Goal: find the pressure at which AlGaBN3 (Cm) has a band gap of 2.03 eV within 0.01 eV, using r2SCAN calculations in GPAW. Geometries come from an earlier relaxation with r2SCAN+D3(BJ). Runs are possible only at 0, 4, 8 and 16 GPa.

With 8 GPa as the starting point, the value is 1.92 eV. With the value below target and no direction yet known, a run at 4 GPa follows and yields 1.98 eV. Drawing a straight line through the last two points puts the target near 0.7 GPa, so 0 GPa comes next and gives 2.02 eV. The target of 2.03 eV is met within the tolerance, and the search is complete after three runs.